At which biaxial strain in its plane does the electron affinity of MoO2 (single layer) come to 6.40 eV, within 0.03 eV? We answer this with r2SCAN calculations in GPAW. At present, runs can be done only at 0, +1, +2 and +4 %.

We start at 0 % and obtain 5.87 eV.

Since the first run, at an extreme setting, came out too low, settings on only one side are left. Next: +2 %, giving 6.14 eV.

The last two runs, joined by a straight line, point to about +3.9 %. The nearest setting available is +4 %, which gives 6.38 eV.

This is close enough to the target, and the search ends after three runs.